Which of 12 films with (11-20) faces that contain arsenic has a surface energy of 0.80 J/m² within 0.02 J/m² is determined by PET-OMat-S+D3(BJ) calculations in UPET, one candidate at a time. Earlier calculations give the mean nearest-neighbour distance of each candidate, listed below.

<table>
<tr><th>candidate</th><th>crystal structure</th><th>film</th><th>mean nearest-neighbour distance (Å)</th></tr>
<tr><td>Al2GaSbAs2(11-20)</td><td>P3m1</td><td>4.1 Å</td><td>2.46</td></tr>
<tr><td>Ga2In3As5(11-20)</td><td>R3m</td><td>4.2 Å</td><td>2.51</td></tr>
<tr><td>In2SbAs(11-20)</td><td>P3m1</td><td>8.9 Å</td><td>2.69</td></tr>
<tr><td>Ga3AsP2(11-20)</td><td>P3m1</td><td>3.9 Å</td><td>2.33</td></tr>
<tr><td>AlAs(11-20)</td><td>wurtzite</td><td>8.0 Å</td><td>2.43</td></tr>
<tr><td>GaAlAs2(11-20)</td><td>P3m1</td><td>8.0 Å</td><td>2.44</td></tr>
<tr><td>Al3In2AsP4(11-20)</td><td>R3m</td><td>4.0 Å</td><td>2.36</td></tr>
<tr><td>Ga4InSbAs4(11-20)</td><td>R3m</td><td>6.2 Å</td><td>2.50</td></tr>
<tr><td>AlInAsP(11-20)</td><td>R3m</td><td>8.1 Å</td><td>2.43</td></tr>
<tr><td>InAgAsI(11-20)</td><td>R3m</td><td>8.6 Å</td><td>2.62</td></tr>
<tr><td>In4AsP2N(11-20)</td><td>R3m</td><td>10.2 Å</td><td>2.41</td></tr>
<tr><td>Al2AsP(11-20)</td><td>R3m</td><td>7.9 Å</td><td>2.36</td></tr>
</table>

Earlier results for films with (11-20) faces that contain arsenic show that those with a larger mean nearest-neighbour distance mostly have a lower surface energy, which guides the choice.

First, In4AsP2N(11-20) is calculated: 0.60 J/m². Too low, so we move to a smaller mean nearest-neighbour distance: Al3In2AsP4(11-20), with 2.36 Å, gives 0.79 J/m². The result is within tolerance, and the search ends with this crystal after two runs.